This search looks for the biaxial strain in the (001) plane at which the maximum atomic spin moment of Al7Co2Cu3Ru2 (P4mm) equals 0.379 μB, to within 0.005 μB. All runs are done with PBE in VASP. A run can be set up at 0, +0.8, +1.6 and +2.4 %, but not at any other setting.

A first run at +2.4 % gives 0.406 μB.

An end setting was tried first, and the value it gave lies above the target. The remaining candidates are therefore all on one side. +1.6 % is next and yields 0.381 μB. This is within the tolerance, and the search ends after two runs.